To find the biaxial strain in the (10-10) plane that brings the density of SiGe (P6_3mc) to 3.91 g/cm³, within a tolerance of 0.01 g/cm³, a sequence of revTPSS calculations was run with VASP 6.6.1. It should be kept in mind that the available settings are limited to -0.5, 0, +0.5 and +1 %.

At 0 %, the initial calculation yields 3.89 g/cm³. The result so far was too low, and since stretching a crystal usually lowers its density, the next run used -0.5 %, which gave 3.92 g/cm³. As this result falls within the tolerance around the target of 3.91 g/cm³, the search stopped at this point. Exactly 3.91 g/cm³ would, by interpolation between the runs, be attained near -0.333 %.